The task is to find the strain along [0001] under uniaxial stress at which InN (wurtzite) has a density of 6.65 g/cm³, to within 0.01 g/cm³. Calculations with PBE, run in GPAW 26.7.0, are used for this. For this question, the available settings are -1.5, 0, +1.5 and +3 % only.

The search starts at −1.5 %. The result there is 6.75 g/cm³. The value so far is too high. Since stretching a crystal usually lowers its density, the next setting is +1.5 %, which gives 6.65 g/cm³. This meets the target of 6.65 g/cm³ within the tolerance. The search is complete.